**Reaching a target mean nearest-neighbour distance in Al4Te2SeS (P3m1) by adjusting the pressure**

Which pressure gives Al4Te2SeS (P3m1) a mean nearest-neighbour distance of 2.5129 Å, within 0.0010 Å? Calculations with PET-OMat-S+D3(BJ), carried out in UPET 0.3.1, settle this. No settings other than 0, 0.5, 1 and 2 GPa can be run.

Starting at 1 GPa, the calculation returns 2.5077 Å. Because pressure usually brings the atoms closer together, the search can respond to a value that is too low in a definite way. It continues with 0 GPa. That run gives 2.5194 Å. A linear estimate from the last two results points to about 0.56 GPa. The closest setting that can be used is 0.5 GPa. It yields 2.5135 Å. This result is within the tolerance. No further run is needed.